### Search for the thickness of a film with (110) faces that gives ZnO (zinc blende) the wanted mean nearest-neighbour distance

The aim is to find the thickness of a film with (110) faces at which ZnO (zinc blende) has a mean nearest-neighbour distance of 1.9295 Å (within 0.0020 Å), using MACE-MPA-0+D3(BJ) calculations carried out with MACE. Runs are restricted to 4.9, 6.5, 8.2 and 9.8 Å.

At 4.9 Å, the initial value is 1.9179 Å.
The first run was made at one end of the available range, and its result was too low. Only settings on one side of it therefore remain, and the next run uses 6.5 Å, which gives 1.9299 Å.
The result meets the target of 1.9295 Å within the tolerance, which ends the search.